For FeCoNiPd (Pmmm), the aim is to find the strain along [010] under uniaxial stress at which the density comes to 9.45 g/cm³, within 0.01 g/cm³, using PBE calculations in VASP. Within this work, runs are possible at -3, -1.5, 0, +1.5 and +3 % and at no other settings.

The first run, at −1.5 %, gives 9.43 g/cm³. It is known that stretching a crystal usually lowers its density. With the present value too low, the next run therefore uses −3 %, which yields 9.46 g/cm³. The tolerance is satisfied at this point, which concludes the search.